To find a crystal with a defect formation energy of 7.0 eV, within 0.4 eV, among 15 tin vacancies, we calculate the defect formation energy of the candidates one by one, with PBE in Quantum ESPRESSO.

The table below gives the outward shift of the neighbours of the candidates, as found in earlier calculations.

```json
[
  {"candidate": "SnO2", "crystal structure": "P4_2/mnm", "defect": "Sn vacancy, cell of 23 atoms", "mean outward shift of neighbours (Å)": 0.096},
  {"candidate": "Rb2Sn2O3", "crystal structure": "R-3m", "defect": "Sn vacancy, cell of 27 atoms", "mean outward shift of neighbours (Å)": 0.311},
  {"candidate": "Si3GeSn2N8", "crystal structure": "Pm", "defect": "Sn vacancy (site 2 of 2), cell of 27 atoms", "mean outward shift of neighbours (Å)": 0.079},
  {"candidate": "ZnSnAs2", "crystal structure": "P3m1", "defect": "Sn vacancy, cell of 35 atoms", "mean outward shift of neighbours (Å)": -0.255},
  {"candidate": "GeSn3O8", "crystal structure": "Cmmm", "defect": "Sn vacancy (site 2 of 2), cell of 23 atoms", "mean outward shift of neighbours (Å)": 0.110},
  {"candidate": "MnAuSn", "crystal structure": "half-Heusler", "defect": "Sn vacancy, cell of 23 atoms", "mean outward shift of neighbours (Å)": -0.024},
  {"candidate": "TiSnSeS3", "crystal structure": "Ima2", "defect": "Sn vacancy, cell of 23 atoms", "mean outward shift of neighbours (Å)": -0.330},
  {"candidate": "Ta6InSn", "crystal structure": "Pm-3", "defect": "Sn vacancy, cell of 31 atoms", "mean outward shift of neighbours (Å)": -0.087},
  {"candidate": "ZrTiPt2Sn2", "crystal structure": "R3m", "defect": "Sn vacancy (4-fold site), cell of 23 atoms", "mean outward shift of neighbours (Å)": 0.008},
  {"candidate": "Zn2GeSnO6", "crystal structure": "R3", "defect": "Sn vacancy, cell of 39 atoms", "mean outward shift of neighbours (Å)": 0.144},
  {"candidate": "LiScSn", "crystal structure": "half-Heusler", "defect": "Sn vacancy, cell of 23 atoms", "mean outward shift of neighbours (Å)": -0.254},
  {"candidate": "TiSn3S8", "crystal structure": "R-3m", "defect": "Sn vacancy, cell of 23 atoms", "mean outward shift of neighbours (Å)": -0.149},
  {"candidate": "Sn3N4", "crystal structure": "Fd-3m", "defect": "Sn vacancy (6-fold site), cell of 27 atoms", "mean outward shift of neighbours (Å)": 0.157},
  {"candidate": "SiGe4Sn3", "crystal structure": "P3m1", "defect": "Sn vacancy (site 1 of 3), cell of 31 atoms", "mean outward shift of neighbours (Å)": -0.552},
  {"candidate": "SiSn", "crystal structure": "R3m", "defect": "Sn vacancy (next to 1 Si and 3 Sn), cell of 31 atoms", "mean outward shift of neighbours (Å)": -0.475}
]
```

Earlier results for tin vacancies show that those with a larger outward shift of the neighbours mostly have a higher defect formation energy, and this guides the choice.

First we calculate the Sn vacancy in Zn2GeSnO6 and obtain 8.7 eV.

Too high. The next candidate, the Sn vacancy in ZrTiPt2Sn2, has a smaller outward shift of the neighbours of 0.008 Å and gives 3.9 eV.

If we draw a straight line through the last two results, the target falls at an outward shift of the neighbours of roughly 0.096 Å. The closest candidate left is the Sn vacancy in SnO2, at 0.096 Å, which yields 11.6 eV.

From a linear estimate based on the last two results, the target lies at an outward shift of the neighbours of about 0.043 Å. The nearest remaining candidate, the Sn vacancy in Si3GeSn2N8 with 0.079 Å, gives 7.2 eV.

That matches the target of 7.0 eV, so this crystal is the one sought.